### How a crystal with a target lattice parameter a is picked out from crystals of space group P6_3mc that contain carbon

Here it is shown how one of 11 crystals of space group P6_3mc that contain carbon can be found with a lattice parameter a within 0.02 Å of 3.22 Å. Each calculation is made with PET-OMat-S+D3(BJ) in UPET 0.3.1 and covers a single candidate.

Before the search is started, the mean atomic mass is known for every candidate, as shown below.

```json
[
  {"candidate": "TiSiC2", "mean atomic mass (u)": 25.0},
  {"candidate": "SiC", "mean atomic mass (u)": 20.0},
  {"candidate": "VInC2", "mean atomic mass (u)": 47.4},
  {"candidate": "SnC", "mean atomic mass (u)": 65.4},
  {"candidate": "GeSiC2", "mean atomic mass (u)": 31.2},
  {"candidate": "TaInC2", "mean atomic mass (u)": 79.9},
  {"candidate": "GeC", "mean atomic mass (u)": 42.3},
  {"candidate": "SiPbC2", "mean atomic mass (u)": 64.8},
  {"candidate": "HfSiC2", "mean atomic mass (u)": 57.6},
  {"candidate": "TaGaC2", "mean atomic mass (u)": 68.7},
  {"candidate": "TiGeC2", "mean atomic mass (u)": 36.1}
]
```

The choice of candidates can be guided by earlier results for crystals of space group P6_3mc that contain carbon. In those, the lattice parameter a was mostly larger when the mean atomic mass was higher.

1. A value of 3.39 Å is obtained for SiPbC2, the first candidate.
2. A lower mean atomic mass should bring the value down, so GeC is chosen, with 42.3 u. Its result is 3.23 Å.

This result lies within the tolerance, and the search among the crystals is stopped here after two runs.